The aim of this part of the work was to locate the thickness of a hydrogen-capped film with (11-20) faces for which the ionisation energy of Si (P6_3/mmc) equals 5.58 eV within a tolerance of 0.06 eV. The calculations were carried out with PBE in GPAW 26.7.0 with local orbitals. The crystal structures used in these calculations had been relaxed beforehand with PBEsol. Since runs are possible only at 3.8, 7.7, 11.5 and 15.3 Å, the answer is restricted to these values.

The search started from 11.5 Å, which gives a value of 4.58 eV. The result lies below the target. Because one run alone does not indicate the direction of change, we carried out a second calculation at 3.8 Å, which yields 5.59 eV. This is close enough to the target of 5.58 eV to fall within the tolerance, which ended the search.